Which thickness of a film with (010) faces brings the net spin moment per atom of FeCoNi (Imm2) to 1.79 μB, give or take 0.01 μB? The calculations below, done with PBEsol in VASP 6.6.1, settle it. As for the grid, it covers 3.5, 5.3, 7 and 8.8 Å and nothing in between, since no other settings could be run.

Starting at 7 Å, the result is 1.69 μB. Since the value is too low and a single point gives no direction, I tried 5.3 Å next, which gives 1.75 μB. Still short of the target after a step the right way, so the run goes on to 3.5 Å. It gives 1.79 μB. That matches 1.79 μB within tolerance, so the search is done.